The question was at which biaxial strain in the (0001) plane the minimum direct gap of BeO (wurtzite) would be 8.64 eV, with a tolerance of 0.01 eV. It was answered by runs with r2SCAN in VASP 6.6.1. The available settings were limited to -1.5, -1, -0.5 and 0 %, and no runs were made at other values.

At 0 %, the starting point, the result was 8.52 eV.

The value from the first run was too low, and that run had already used a setting at the limit of the range. This left settings on one side only. The run with -0.5 % gave 8.64 eV.

The target of 8.64 eV was thereby met within the tolerance, and the search ended after two runs.